Which of these 12 crystals that contain chlorine has a density of 2.12 g/cm³, within 0.10 g/cm³? The density is calculated for one candidate at a time with AM05 in VASP 6.6.1. The candidates and their known mean atomic mass are as follows.

```
candidate	mean atomic mass (u)
KCl (rock salt)	37.3
NaHgCl2 (P4/mmm)	73.6
Cs2YAgCl6 (Fm-3m)	67.5
Ag2ClF (P4/mmm)	67.5
BaClF (P4/nmm)	63.9
TiNbCl6 (Fm-3m)	44.2
Na2ClF (P4/mmm)	25.1
Cs2WCl6 (Fm-3m)	73.6
Sr2H2BrCl (P4mm)	48.8
Cu2ClF (P4/mmm)	45.4
Li2ClF (P4/mmm)	17.1
Cs2SnCl6 (Fm-3m)	66.4
```

Earlier results for crystals that contain chlorine show that those with a higher mean atomic mass mostly have a higher density. We use this to choose the next candidate.

First up is Ag2ClF, with a density of 6.34 g/cm³. The result is too high. We move to Li2ClF, whose mean atomic mass is lower at 17.1 u, and get 2.18 g/cm³. That fits the target of 2.12 g/cm³. The crystal is found after two runs.